Among 9 crystals that contain sulfur, a crystal is sought whose band gap equals 0.7 eV, within 0.1 eV. Each candidate is calculated in turn with r2SCAN in the unnamed plane-wave code. Each candidate's shortest interatomic distance, from earlier calculations, appears in the table below.

| candidate | structure | shortest distance (Å) |
|---|---|---|
| Ag2S | antifluorite | 2.681 |
| CdS | zinc blende | 2.545 |
| Li2S | Pn-3m | 2.262 |
| ZnS | zinc blende | 2.334 |
| Cu2ZnSnS4 | I-4 | 2.299 |
| HgS | zinc blende | 2.567 |
| ZrS2 | fluorite | 2.709 |
| CuInS2 | chalcopyrite | 2.311 |
| CsHS | I4/m | 1.354 |

Previous results show a trend within crystals that contain sulfur: a larger shortest interatomic distance mostly goes with a smaller band gap. The search uses this to choose.

First in line is CsHS. Its calculated band gap is 3.9 eV. This is too high, so a crystal with a larger shortest interatomic distance comes next: Cu2ZnSnS4, whose shortest interatomic distance is 2.299 Å. It gives 0.5 eV. From a straight line through the two latest points, a shortest interatomic distance of about 2.243 Å is expected to meet the target. Next comes Li2S, whose shortest interatomic distance of 2.262 Å is the closest available, with a result of 3.4 eV. The search ended without a match. Based on the results gathered and the rule that guided the search, the wanted crystal was expected to have a shortest interatomic distance between 2.262 Å and 2.299 Å, yet none of the untried candidates fell within that range. The closest result was that of Cu2ZnSnS4, at 0.5 eV.